## Finding the thickness of a film with (11-20) faces at which MgTe (wurtzite) reaches the wanted ionisation energy

Using PBEsol in GPAW, I looked for the thickness of a film with (11-20) faces that brings the ionisation energy of MgTe (wurtzite) to 5.810 eV, to within 0.004 eV. I should say that runs are possible at 6.8, 11.4, 16 and 20.5 Å and at nothing in between.

I started at 20.5 Å, which gave 5.893 eV.
The first run was at one end of the available settings, and its result came out too high. That leaves only the settings on one side, so the next run used 11.4 Å, which gives 5.891 eV.
That is an improvement, but not yet enough, so the next setting was 6.8 Å, further in the same direction. It gave 5.809 eV.
This result is close enough to 5.810 eV, so no further runs are needed. The search took three runs in total.